This search looks for the pressure that gives Al3B5N8 (Amm2) a density of 2.59 g/cm³, within 0.02 g/cm³. All runs use r2SCAN+rVV10 in VASP 6.6.1. Calculations can be done for 0, 2, 4 and 6 GPa and for no other settings.

At 2 GPa, the first calculation gives 2.49 g/cm³. The result is too low. From physics, pressure raises the density. That points to 4 GPa as the next setting. 4 GPa gives 2.59 g/cm³. The target was 2.59 g/cm³. This result is within the tolerance. No further runs are needed.